This search covered 13 crystals of space group R3m and sought a volume per atom of 32.344 Å³, within 0.600 Å³. Each candidate was calculated individually with PBE using SIESTA.

The mean atomic mass, already known for every candidate, is listed in the following table.

\begin{tabular}{lr}
\hline
candidate & mean atomic mass (u) \\
\hline
NbVBC & 42 \\
TaVCN & 64 \\
Al2Ga3BiAs4 & 77 \\
InB3P4 & 34 \\
Zn4CdO5 & 45 \\
Zn3HgTe4 & 113 \\
TiTaSiC & 67 \\
ScBN2 & 21 \\
In2PN & 69 \\
NiSnAs2 & 82 \\
Cu3AgPt & 99 \\
V2MnCoBi2 & 106 \\
HfNbSiC & 78 \\
\hline
\end{tabular}

For crystals of space group R3m, earlier results indicated that the volume per atom was mostly larger when the mean atomic mass was higher. The choice of candidates followed this trend.

The first candidate was NbVBC, with a calculated volume per atom of 10.648 Å³.

Since the value fell short of the target, the next candidate was chosen with a higher mean atomic mass. The calculation for Zn3HgTe4 (113 u) yielded 32.401 Å³.

This crystal was accordingly the one sought, and no further candidates were examined after two runs.